At which biaxial strain in the (001) plane does the density of Nb2O5 (C2/m) reach 4.62 g/cm³, within 0.02 g/cm³? I answer this with HSE06 calculations in the unnamed plane-wave code. Runs are available at -3.6, -2.4, -1.2 and 0 % and at no other setting.

The first calculation is at -3.6 %. It gives 4.78 g/cm³. The current result is too high. I use the fact that stretching a crystal usually lowers its density to choose the side, and run -2.4 %. The result is 4.68 g/cm³.

I fit a straight line to the last two runs and read off about -1.7 %. The run at -1.2 %, the nearest available setting, gives 4.59 g/cm³. No setting reaches the target within the tolerance. The neighbouring settings -2.4 % and -1.2 % give results on either side of 4.62 g/cm³, but neither is close enough. The closest is -1.2 %, with 4.59 g/cm³. A straight line between the two results reaches 4.62 g/cm³ at about -1.6 %.

For reference, I collect every run from the steps above in the following table, in the order in which they were made.

```
strain (%),density (g/cm³)
-3.6,4.78
-2.4,4.68
-1.2,4.59
```